The target is a change in volume per atom of 0.337 %, within 0.030 %, among 10 sulfur-doped crystals that contain phosphorus. Calculations with CHGNet 0.3.0 in the chgnet package were done for one candidate at a time.

For each of the candidates, the distance to the site's neighbours is known from previous calculations. These values are given below.

<table>
<tr><th>candidate</th><th>crystal structure</th><th>defect</th><th>mean distance to neighbours (Å)</th></tr>
<tr><td>Al3As2P</td><td>P3m1</td><td>S-doped, cell of 24 atoms</td><td>2.44</td></tr>
<tr><td>B6P</td><td>R-3m</td><td>S-doped, cell of 28 atoms</td><td>1.91</td></tr>
<tr><td>Ga3AsP2</td><td>Cm</td><td>S-doped, cell of 36 atoms</td><td>2.47</td></tr>
<tr><td>Ga2In3As2P3</td><td>Cm</td><td>S-doped, cell of 30 atoms</td><td>2.60</td></tr>
<tr><td>BP</td><td>zinc blende</td><td>S-doped, cell of 32 atoms</td><td>2.03</td></tr>
<tr><td>Al3SbAsP</td><td>P3m1</td><td>S-doped, cell of 24 atoms</td><td>2.45</td></tr>
<tr><td>GaIn3P4</td><td>P-43m</td><td>S-doped, cell of 32 atoms</td><td>2.61</td></tr>
<tr><td>In5AsP4</td><td>R3m</td><td>S-doped, cell of 40 atoms</td><td>2.68</td></tr>
<tr><td>Al2AsP</td><td>R3m</td><td>S-doped, +1.2% biaxial strain in the (0001) plane, cell of 28 atoms</td><td>2.44</td></tr>
<tr><td>CaCd2P2</td><td>P-3m1</td><td>S-doped, cell of 30 atoms</td><td>2.88</td></tr>
</table>

The choice of candidates was guided by earlier results for sulfur-doped crystals that contain phosphorus, in which a larger distance to the site's neighbours is mostly accompanied by a larger change in volume per atom. First, S-doped Al3SbAsP was calculated, and the result is -0.280 %. Since the result is too low, I moved to S-doped CaCd2P2, whose distance to the site's neighbours is larger at 2.88 Å, and this gives 0.341 %. This is close enough to 0.337 % to meet the tolerance, so this crystal is the one that was wanted.